# Matching a required isotopically pure lattice thermal conductivity at 300 K within a set of crystals of space group R3m

Among 10 crystals of space group R3m, the search looks for one with an isotopically pure lattice thermal conductivity at 300 K of 28.52 W/(m K), within 1.00 W/(m K). Each candidate is calculated separately with PET-MAD-S 1.6 in UPET.

The table below collects the transverse speed of sound of all candidates, as obtained in earlier calculations.

| candidate | transverse speed of sound (km/s) |
|---|---|
| Si3Ge4Pb | 2.67 |
| GeTe | 2.02 |
| In5Sb3P2 | 2.04 |
| ZnHgSeS | 1.78 |
| GaIn6P7 | 2.61 |
| AlGa4As2P3 | 3.24 |
| Al5Sb3P2 | 2.98 |
| Al5SbAsP3 | 3.57 |
| AlIn4As2P3 | 2.53 |
| Ga5Sb3P2 | 2.62 |

Earlier results for crystals of space group R3m show that those with a higher transverse speed of sound mostly have a higher isotopically pure lattice thermal conductivity at 300 K. The search uses this to choose the next candidate.

The first run, for Al5Sb3P2, yields an isotopically pure lattice thermal conductivity at 300 K of 24.64 W/(m K). The result is too low, so the next candidate has a higher transverse speed of sound: AlGa4As2P3, with 3.24 km/s. It gives 29.19 W/(m K). That is within the tolerance, which ends the search with this crystal.